## Lattice parameter a across crystals of space group Cmmm that contain hydrogen: search for a target value

Candidates come from a set of 10 crystals of space group Cmmm that contain hydrogen, and PBEsol calculations in VASP give the lattice parameter a of each in turn until one reaches 5.911 Å, within 0.020 Å.

The mean atomic mass of each candidate is already known and appears in the table below.

\begin{tabular}{lr}
\hline
candidate & mean atomic mass (u) \\
\hline
ZrNiH2 & 38 \\
NaMnH4 & 14 \\
Cd2NiH4 & 41 \\
RbKAl2H8 & 16 \\
ZrFeH2 & 37 \\
Mg2NiH4 & 16 \\
FeSnH2 & 44 \\
ZnCdH2F2 & 36 \\
ZrCoH2 & 38 \\
Mg3CdH8 & 16 \\
\hline
\end{tabular}

The choice follows a trend in earlier results for crystals of space group Cmmm that contain hydrogen: where the mean atomic mass is higher, the lattice parameter a is mostly smaller.

1. We start with NaMnH4, which gives 6.468 Å.
2. The result lies above the target. We move to a higher mean atomic mass and take ZnCdH2F2 (36 u), which yields 5.990 Å.
3. From a straight line through the two latest points, the target lies at a mean atomic mass of about 40 u. Among the rest, Cd2NiH4 with 41 u is closest. It returns 5.909 Å.

This crystal matches the target of 5.911 Å, so no further candidate is needed.